The question was which pressure brings the isotopically pure lattice thermal conductivity at 300 K of CaClF (P4/nmm) to 7.10 W/(m K), give or take 0.20 W/(m K). I answered it with PET-OMAD-S+D3(BJ) runs in UPET 0.3.1. The calculations can only be done at 0, 2, 4 and 6 GPa, so those are the values to pick from.

I started at 0 GPa. That gave 4.41 W/(m K).
The first run used a setting at one end of the range, and its value was too low. So only settings on one side are left. Next I tried 4 GPa. It gives 7.01 W/(m K).
This lies within the tolerance of the target. The search took two runs.